## Locating the share of Se replaced by Te at which CaSe (rock salt) attains a given Debye temperature

A series of PBEsol calculations in VASP 6.6.1 was undertaken to establish the share of Se replaced by Te at which the Debye temperature of CaSe (rock salt) lies within 4.0 K of 335.4 K. The runs are restricted to 0, 25, 50, 75 and 100 %, and no other settings are available.

The initial run was made at 75 % and produced 265.9 K. The result lies below the target. Since one run alone does not indicate the direction of change, a further calculation was performed at 25 %. It gave 306.8 K. The direction of the last step was correct, but its size was not sufficient. Proceeding further to 0 % gave 334.8 K. This value agrees with the target of 335.4 K within the tolerance, and the search ends here.